The aim is to find the strain along [110] under uniaxial stress at which Ba2SnO4 (I4/mmm) has a median optical transition energy of 10.022 eV (within 0.010 eV), using r2SCAN (shifted to the r2SCANh gap) calculations carried out with VASP. Only the settings -1, 0, +1 and +2 % were accessible in the calculations.

The first run, at +1 %, gives 10.045 eV. Because the value is too high and one point alone gives no direction, the next run is placed at -1 %. It yields 10.154 eV. The last step went the wrong way, so the next run is at +2 %, on the other side, and gives 9.989 eV. No available setting meets the target. Between the neighbouring settings +1 % and +2 % the results bracket 10.022 eV, but both lie outside the tolerance. Linear interpolation gives about +1.4 % for the target, and the closest result is that of +1 %, at 10.045 eV.